We searched for the share of Al replaced by Ga that brings the band gap of Al2InSbAs2 (Imm2) to 1.183 eV within 0.040 eV, calculating each setting with HSE06 in VASP. We took structures that had already been relaxed with r2SCAN. Calculations are available only at 0, 25, 50, 75 and 100 %, so the answer is limited to these settings.

We started at 100 %, which gives 0.385 eV.

With the first run at an extreme setting giving too low a value, there was only one way to go, and 50 % was run next, giving 0.832 eV.

From a straight line through the two latest points, the target should lie at about 11 %. The closest setting, 0 %, gives 1.174 eV.

This is within the tolerance, which ends the search after three runs.